### Finding the pressure at which Ag (fcc) reaches a chosen Fermi velocity

The aim here is to find the pressure at which the Fermi velocity of Ag (fcc) reaches 14.23 ×10⁵ m/s, within 0.02 ×10⁵ m/s. This is done with calculations using TPSS in VASP. Only a fixed set of settings is available for the runs, namely 0, 2, 4 and 6 GPa.

At 0 GPa, the first calculation gives 14.18 ×10⁵ m/s. Since the first result was too low and it came from the setting at the very end of the range, the search had to move in the only direction left. This led to 4 GPa, which gave 14.34 ×10⁵ m/s. Following a straight line through the last two points, the target should be reached at about 1.3 GPa. At 2 GPa, the closest setting available, the result is 14.26 ×10⁵ m/s. No setting gives a result within the tolerance. The settings 0 GPa and 2 GPa are next to each other, and the target of 14.23 ×10⁵ m/s falls between their results. Of the two, 2 GPa comes closest with 14.26 ×10⁵ m/s, and a linear interpolation places the target at roughly 1.3 GPa.

Below, the runs are shown together in one table, in the same order as they were carried out.

| pressure (GPa) | mean Fermi velocity (×10⁵ m/s) |
|---|---|
| 0 | 14.18 |
| 4 | 14.34 |
| 2 | 14.26 |